The minimum direct gap of crystals of space group Cm and a search for a target value

The task: among 14 crystals of space group Cm, find one whose minimum direct gap is 0.93 eV, within 0.10 eV. We run PBEsol in GPAW for one crystal at a time.

Earlier calculations give the formation energy of each candidate. Here they are.

| candidate | formation energy (eV/atom) |
|---|---|
| Y2HfTiO7 | -3.45 |
| Al3In2Sb3As2 | -0.18 |
| B5P4N | -0.39 |
| CdPbSe2 | -0.41 |
| Cd2SeS | -0.60 |
| Cd5HgTe5S | -0.36 |
| MgZn2CdSe4 | -0.76 |
| Cd4Se3S | -0.58 |
| Si9Ge | 0.01 |
| Cd7HgTe8 | -0.35 |
| Al5As3P2 | -0.49 |
| Zr3GeO8 | -3.01 |
| Ba3Al2SnO8 | -2.55 |
| AlGaSe3 | -0.62 |

Earlier results for crystals of space group Cm show that those with a higher formation energy mostly have a smaller minimum direct gap. We use this to guide the choice.

We start with Cd7HgTe8. The result is 0.48 eV.

That is too low. So next we pick a crystal with a lower formation energy: MgZn2CdSe4, at -0.76 eV/atom. It gives 1.20 eV.

We are above the target. So we look for a higher formation energy. Cd4Se3S, at -0.58 eV/atom, gives 0.61 eV.

We are below the target. So we look for a lower formation energy. AlGaSe3, at -0.62 eV/atom, gives 0.95 eV.

This is the crystal we were looking for.